Matching a target volume per atom in Bi2Sb2Te3Se3 (R3m) by varying the strain along [11-20] under uniaxial stress

The volume per atom of Bi2Sb2Te3Se3 (R3m) is to be brought to 29.863 Å³, within 0.010 Å³. The required strain along [11-20] under uniaxial stress is found by runs with PBE+D3(BJ), done in VASP. The runs are limited to -1, 0, +1 and +2 %.

The first run is made at 0 %. It gives 29.766 Å³. The present value is too low. The side to search is set by a known relation: stretching a crystal usually gives it more volume. Accordingly +2 % is used. It yields 29.952 Å³.

The last two runs are joined by a straight line. It meets the target at about +1.0 %. At +1 %, the nearest setting, 29.863 Å³ is found. The target of 29.863 Å³ is therefore reached within the tolerance. The search stops here.